# Searching crystals of space group I4_1/a for a wanted maximum zone-centre phonon frequency without LO shift

The aim is to find, among 12 crystals of space group I4_1/a, a crystal whose maximum zone-centre phonon frequency without LO shift is 635 cm⁻¹ within 20 cm⁻¹. We calculate one candidate after another, using PET-MAD-S 1.6 in UPET.

The table below lists the known mean atomic mass of each candidate.

\begin{tabular}{lr}
\hline
candidate & mean atomic mass (u) \\
\hline
MgMoO4 & 31 \\
Cu2PtO4 & 55 \\
BaWS4 & 75 \\
CaWSe4 & 90 \\
ZrGeO4 & 38 \\
Li4AsH & 17 \\
NbO2 & 42 \\
ZnMoO4 & 38 \\
CaWS4 & 59 \\
NaAlH4 & 9 \\
Li4NF & 10 \\
LaNbO4 & 49 \\
\hline
\end{tabular}

Previous results for crystals of space group I4_1/a point to a simple trend, in which those with a higher mean atomic mass mostly have a lower maximum zone-centre phonon frequency without LO shift. The choice of candidates follows this trend.

1. The first candidate is CaWS4, and its maximum zone-centre phonon frequency without LO shift comes out as 472 cm⁻¹.
2. The value is too low. LaNbO4 has a lower mean atomic mass, namely 49 u, so it comes next, giving 759 cm⁻¹.
3. A linear estimate from the last two results places the target near a mean atomic mass of 53 u. The closest remaining candidate is Cu2PtO4, at 55 u, which gives 647 cm⁻¹.

So this is the crystal in question, and no further candidates need to be checked.